Goal: find the pressure that brings the band gap of ZrHfO4 (P-4m2) to 4.297 eV within 0.007 eV, using revPBE calculations in FLEUR. The crystal structures were relaxed beforehand with PBEsol. Only the following settings can be run: 0, 4, 8, 12 and 16 GPa.

Starting point: 12 GPa, with a result of 4.190 eV.

The result lies below the target. To see which way the value moves, I made a second run at 16 GPa. It comes out at 4.161 eV.

A linear estimate from the last two points puts the target near −2.8 GPa. I ran the closest setting, 0 GPa, and got 4.300 eV.

That is within tolerance, so I stopped there.